The task is to identify which of 10 crystals that contain nickel reaches a maximum atomic spin moment of 2.845 μB within 0.090 μB. Calculations with WC in Quantum ESPRESSO treat one candidate at a time. The structures were taken from an earlier relaxation with PBEsol.

For each candidate, the density of states near the Fermi level is known from earlier calculations and is given below.

\begin{tabular}{lr}
\hline
candidate & DOS within 0.2 eV of the Fermi level (states/eV per atom) \\
\hline
FeNi3 (Cu3Au type) & 0.7 \\
CoNiPtRu (P4mm) & 1.2 \\
CoNi3 (C2/m) & 1.2 \\
Fe3Ni (Cu3Au type) & 1.4 \\
FeCo2Ni (P-6m2) & 1.1 \\
Co2NiCu (P-6m2) & 0.9 \\
NiAg2Rh (P4/mmm) & 1.3 \\
Co2NiCu2 (Immm) & 0.9 \\
MnNi3 (Cu3Au type) & 1.0 \\
Ni3Pd (Cmmm) & 1.6 \\
\hline
\end{tabular}

Within crystals that contain nickel, earlier results link a higher density of states near the Fermi level to a smaller value of maximum atomic spin moment in most cases. The candidates are chosen accordingly.

The search starts with CoNi3, whose maximum atomic spin moment comes out as 1.728 μB.

The result lies below the target. The search therefore moves to Co2NiCu, whose density of states near the Fermi level is lower at 0.9 states/eV per atom, and obtains 1.725 μB.

Contrary to the rule of thumb, Co2NiCu lies further from the target than the previous candidate. Other factors besides the density of states near the Fermi level evidently matter, and the search goes on. Because the result is too low, FeNi3 is calculated next. Its density of states near the Fermi level of 0.7 states/eV per atom is lower, and it yields 2.901 μB.

This is the crystal that was looked for, and the search ends.